Which of these 11 crystals of space group P6_3/mmc has a band gap of 3.8 eV, within 0.2 eV? I calculate the band gap one candidate at a time, with r2SCAN in Quantum ESPRESSO 7.5. All structures had been relaxed with PBE first.

The mean atomic mass is known in advance for all candidates:

```
candidate  mean atomic mass (u)
Si                        28.09
KAu2                     144.35
CsTiCl3                   57.43
LiNbO2                    32.96
SrReH9                    25.72
LaAgO2                    69.69
Ti2AlC                    33.68
CaReH9                    21.40
La                       138.91
BaReH9                    30.24
Zr2SN2                    48.50
```

My choice follows earlier results for crystals of space group P6_3/mmc, in which the band gap is mostly smaller where the mean atomic mass is higher. I begin with LiNbO2 and get a band gap of 1.8 eV. That is below the target. Next is CaReH9, with a lower mean atomic mass of 21.40 u. Result: 3.7 eV. This crystal meets the target. Done after two runs.